Electron affinity across films with (11-20) faces: searching for a target value

To find which of 12 films with (11-20) faces has an electron affinity of 3.84 eV within 0.05 eV, I calculated the electron affinity for one candidate at a time with PBEsol in GPAW 26.7.0 with local orbitals.

Previous calculations have already provided the band gap of all candidates, as shown here:

| candidate | crystal structure | film | band gap (eV) |
|---|---|---|---|
| Ga2InAs3(11-20) | P3m1 | 8.2 Å | 1.05 |
| AlGaBSb3(11-20) | P3m1 | 4.1 Å | 1.28 |
| GeTe(11-20) | R3m | 10.4 Å | 0.54 |
| Cd2HgTe2Se(11-20) | P3m1 | 4.5 Å | 1.89 |
| Zn2Si2Sb2AsP(11-20) | – | 8 Å, P at the surface | 0.40 |
| In2SbAs(11-20) | R3m | 6.7 Å | 0.25 |
| Ge3Sn(11-20) | P3m1 | 6.2 Å, H-capped | 1.81 |
| Ga2SbAs(11-20) | R3m | 4.2 Å | 1.29 |
| MgCdTeS(11-20) | – | 8 Å, Te at the surface | 1.39 |
| InAuTe2(11-20) | P3m1 | 9.1 Å | 0.91 |
| ZnCdTeSe(11-20) | P3m1 | 8.5 Å | 1.63 |
| Al2B3AsN6(11-20) | – | 8 Å, As at the surface | 2.49 |

A rule of thumb from earlier work on films with (11-20) faces: where the band gap is larger, the electron affinity is mostly smaller. This guides the choice here.

Starting with GeTe(11-20), the result is 4.13 eV.

That is too high, so the next candidate should have a larger band gap: InAuTe2(11-20), with 0.91 eV. It gives 4.05 eV.

Drawing a straight line through the last two points, the target sits near a band gap of 1.88 eV. The closest remaining crystal is Cd2HgTe2Se(11-20), at 1.89 eV, which gives 3.39 eV.

A linear estimate from the last two results suggests a band gap of about 1.22 eV. Among those left, AlGaBSb3(11-20) is closest with 1.28 eV. Its result is 3.68 eV.

The linear estimate through the last two runs is a band gap near 0.94 eV. The best match left is Ga2InAs3(11-20), with 1.05 eV, giving 3.86 eV.

So this crystal is the one, found after five runs.